This search goes through 13 crystals of space group R-3m for a longitudinal speed of sound of 8.0 km/s, within 0.2 km/s. PBE calculations in VASP treat one candidate at a time.

Below is the mean nearest-neighbour distance for each candidate, as found in earlier calculations.

\begin{tabular}{lr}
\hline
candidate & mean nearest-neighbour distance (Å) \\
\hline
NbAlC2 & 2.186 \\
AlAg & 2.811 \\
CsLi6BiO6 & 2.093 \\
InBiN2 & 2.434 \\
SrPbF4 & 2.549 \\
Bi & 3.108 \\
ZnSiN2 & 2.003 \\
Cs2Al2SO3 & 2.255 \\
CaPbF4 & 2.427 \\
BaPbF4 & 2.615 \\
RbLi6BiO6 & 2.078 \\
KSbS2 & 2.904 \\
Ti2Al3 & 2.812 \\
\hline
\end{tabular}

The choice is guided by earlier results for crystals of space group R-3m: where the mean nearest-neighbour distance is larger, the longitudinal speed of sound is mostly lower.

1. The first candidate is CsLi6BiO6, with a longitudinal speed of sound of 5.5 km/s.
2. The result falls short of the target, so a crystal with a smaller mean nearest-neighbour distance follows. ZnSiN2, with 2.003 Å, gives 8.1 km/s.

This crystal meets the target of 8.0 km/s, and the search ends after two runs.